Which pressure gives Bi (P4/nmm) a volume per atom of 33.0 Å³? A result within 0.1 Å³ counts as a hit. Runs are made with PBEsol in VASP. The calculations can be done only at 0, 0.5, 1 and 1.5 GPa.

We start at 0 GPa. The result is 33.4 Å³.
So far the result is too high. Since pressure lowers the volume per atom, we move to 0.5 GPa. The result is 33.0 Å³.
This result matches 33.0 Å³ within the tolerance. So the search is complete.